The electronic permittivity is to be calculated with PBE in VASP, one crystal at a time, until one of 9 crystals that contain lanthanum is found with a value of 5.896, within 0.100. The table below summarises the band gap for each candidate, taken from earlier calculations.

```
candidate           band gap (eV)
RbLaCl4 (R-3m)               4.04
LaAl2BiO6 (R32)              2.69
LaGa2BiO6 (R3)               2.95
LaAlO3 (I4/mcm)              3.57
Cs2NaLaCl6 (Fm-3m)           4.72
LaLuSO2 (P3m1)               2.61
LaAl2BiO6 (P4/mmm)           2.89
LaClO (P4/nmm)               4.10
LaLuAl2O6 (I-42m)            3.91
```

Earlier results for crystals that contain lanthanum show that those with a larger band gap mostly have a lower electronic permittivity. This guides the choice of the next candidate.

1. Cs2NaLaCl6 is calculated first, and its electronic permittivity is 2.648.
2. The result lies below the target, which points to a smaller band gap. The next candidate is LaAl2BiO6 (R32), with 2.69 eV, and it gives 5.831.

The result matches the target of 5.896 within the tolerance, and this crystal is the one sought. The search ends after two runs.